Of 12 point defects in crystals that contain sulfur, which reaches a change in volume per atom of −0.94 %, within 0.20 %? Calculations with PBE+D3(BJ) in VASP answer this, one candidate at a time.

Values of the distance to the site's neighbours, taken from earlier calculations, are listed for all candidates.

| candidate | crystal structure | defect | mean distance to neighbours (Å) |
|---|---|---|---|
| MoTeS | P6_3mc | W-doped, cell of 24 atoms | 2.5672 |
| Pt2TeSeS2 | Pm | I-doped, cell of 24 atoms | 2.7326 |
| TiPt2Se4S2 | P3m1 | 25% As | 2.4762 |
| SbSBr | Pnma | 12.5% Pb | 2.9412 |
| Ga4Te3S | P3m1 | P-doped, cell of 32 atoms | 2.4147 |
| Pt3Se5S | P3m1 | P-doped, cell of 36 atoms | 2.4363 |
| YBi2SbS6 | Cm | 8.33% Br | 3.0833 |
| Sn4TeS7 | P3m1 | 6.25% Al | 2.4752 |
| ZrHfTeS3 | P3m1 | 8.33% As | 2.6762 |
| Hf3SeS5 | P3m1 | Zr-doped, cell of 36 atoms | 2.5591 |
| NiPS3 | C2/m | 25% Mg | 2.5581 |
| ZrHfS4 | P-3m1 | As-doped, cell of 36 atoms | 2.6627 |

Within point defects in crystals that contain sulfur, earlier results show distance to the site's neighbours and change in volume per atom mostly rising together, a larger distance to the site's neighbours with a larger change in volume per atom. This guides the search.

1. W-doped MoTeS is calculated first and gives 0.10 %.
2. The value lies above the target, so P-doped Pt3Se5S is chosen for its smaller distance to the site's neighbours, 2.4363 Å. It yields −0.33 %.
3. Too high. Next is a crystal with a smaller distance to the site's neighbours: P-doped Ga4Te3S, at 2.4147 Å. It gives −1.44 %.

No crystal met the search. The wanted distance to the site's neighbours, inferred from the results and the rule guiding the search, lies between 2.4147 Å and 2.4363 Å. No remaining candidate has a value in that range. The result nearest to it was P-doped Ga4Te3S's, −1.44 %.